Which of these 13 crystals that contain gallium has a band gap of 2.1 eV, to within 0.1 eV? To find out, we calculate the band gap for one candidate at a time, using HSE03 in the unnamed code. The crystal structures used here were relaxed beforehand with a different method, PBE. For each candidate, the mean atomic mass is already available. The table below lists it.

| candidate | structure | mean atomic mass (u) |
|---|---|---|
| AlGa7Sb6N2 | R3m | 79.60 |
| Al4GaP5 | R3m | 33.25 |
| ScGaInSb3 | I4mm | 99.13 |
| GaAs | zinc blende | 72.32 |
| YAl6GaO12 | P1 | 25.63 |
| Zn4GaInO7 | P6_3/mmc | 42.93 |
| Ti2GaCuS6 | P4/mmm | 42.14 |
| Ti2GaCuSe6 | P4/mmm | 70.28 |
| GaSb | zinc blende | 95.74 |
| GaInCu2O4 | P-6m2 | 46.95 |
| Ga3As2P | Imm2 | 65.00 |
| GaAgO2 | P6_3/mmc | 52.40 |
| Al2Ga2AsP3 | Amm2 | 45.16 |

Earlier calculations on crystals that contain gallium show a trend that guides our choice: crystals of this kind with a higher mean atomic mass mostly have a smaller band gap. Our first choice is GaAgO2, and the calculation gives 1.7 eV. Since the value is too low, a crystal with a lower mean atomic mass is chosen next. This is Al2Ga2AsP3, with 45.16 u, and it gives 1.9 eV. Joining the last two results with a straight line points to a mean atomic mass near 37.92 u. We choose Ti2GaCuS6, whose mean atomic mass of 42.14 u is closest, and get 0.0 eV. The result for Ti2GaCuS6 does not follow the rule of thumb and moves away from the target. So we should not rely on the mean atomic mass alone. The search continues. Since the value is too low, a crystal with a lower mean atomic mass is chosen next. This is YAl6GaO12, with 25.63 u, and it gives 5.2 eV. The last two results define a straight line, and that line meets the target at a mean atomic mass of about 35.47 u. Of the remaining candidates, Al4GaP5, with 33.25 u, is the best match. It gives 2.1 eV. This lies close enough to 2.1 eV, so the search ends with this crystal after five runs.